A target shear modulus among crystals of space group P3m1 that contain sulfur

Among 8 crystals of space group P3m1 that contain sulfur, which has a shear modulus of 19.2 GPa? We accept a deviation of 0.3 GPa. The shear modulus comes from r2SCAN+D3(BJ) calculations in GPAW 26.7.0, one candidate at a time. The formation energy of every candidate is known from earlier calculations. The table lists them.

```
candidate  formation energy (eV/atom)
HfPtS4                         -1.198
HfTiS4                         -1.717
HfSeS                          -1.728
ZrHfS4                         -1.894
SnSeS                          -0.512
HfSnS4                         -1.253
In4Se3S                        -0.689
Al4Se3S                        -0.869
```

In crystals of space group P3m1 that contain sulfur, a higher formation energy tends to come with a lower shear modulus. Earlier results show this, and it steers the next pick.

We start with In4Se3S, which gives 16.2 GPa. That is too low. So we take a crystal with a lower formation energy: HfSnS4, at -1.253 eV/atom. It gives 23.5 GPa. A straight line through the last two results puts the target at a formation energy of about -0.921 eV/atom. The closest remaining candidate is Al4Se3S, at -0.869 eV/atom. It gives 19.2 GPa. The target was 19.2 GPa, and this crystal meets it. We stop after three runs.